Using VASP at the PBEsol level, we search for the pressure at which the lattice parameter c of Ba2ZrHfO6 (P4/mmm) equals 8.240 Å within 0.005 Å. Runs could be performed exclusively at 0, 1.5, 3, 4.5 and 6 GPa, and no intermediate settings were considered.

The first run, at 0 GPa, gives 8.330 Å. The current value is too high. As pressure usually shortens the lattice parameters, the appropriate next setting is 1.5 GPa, for which the calculation returned 8.306 Å. From a linear estimate through the last two points, the target is expected near 5.6 GPa. We therefore run at 6 GPa, the closest available setting, and obtain 8.238 Å. This value lies within the tolerance, and the search therefore ends after three runs.